Among 8 crystals that contain oxygen, one with a band gap of 1.788 eV, within 0.100 eV, is sought. The band gap is obtained with PBE in Quantum ESPRESSO 7.5, one candidate per run. The table lists the formation energy of each candidate, taken from earlier calculations.

\begin{tabular}{lr}
\hline
candidate & formation energy (eV/atom) \\
\hline
Ba2ZnHgO4 (P2) & -1.73 \\
LiLaHfTiO6 (F-43m) & -3.04 \\
Ca3VSbO7 (I4mm) & -2.34 \\
Lu3NbO7 (Cmcm) & -3.34 \\
Zn6SnO7 (Imm2) & -1.31 \\
ZnCd3O4 (P-43m) & -1.07 \\
La2YNbO7 (Ama2) & -3.29 \\
ScGa2InO6 (R3) & -2.14 \\
\hline
\end{tabular}

The candidates are crystals that contain oxygen. For such crystals that contain oxygen, earlier results link a higher formation energy with a smaller band gap in most cases. The choice relies on this link.

The first candidate is La2YNbO7, with a band gap of 2.996 eV. The value exceeds the target, so the search moves to a higher formation energy. Ca3VSbO7, at -2.34 eV/atom, gives 0.000 eV. Joining the two most recent results by a straight line indicates a formation energy of about -2.91 eV/atom. Among those left, LiLaHfTiO6 (-3.04 eV/atom) lies nearest and gives 2.452 eV. The search ends without a match. Judging from the results so far and the rule guiding the search, the wanted crystal should have a formation energy between -3.04 eV/atom and -2.34 eV/atom, but none of the remaining candidates falls in that range. The closest result was that of LiLaHfTiO6, at 2.452 eV.